At what biaxial strain in the (001) plane does TiSO5 (Pnma) have a volume per atom of 13.506 Å³, within 0.020 Å³? This is determined by calculation, using PBEsol in VASP 6.6.1. Calculations can only be run at the following settings: -1.6, -0.8, 0, +0.8 and +1.6 %.

Starting at 0 %, the value obtained is 13.737 Å³.

It is known that stretching a crystal usually gives it more volume. As the present value is too high, the next run uses -1.6 %, which returns 13.504 Å³.

This is within tolerance of the target, so the search ends after two runs.

By interpolation between the runs, the value would be exactly 13.506 Å³ at roughly -1.586 %.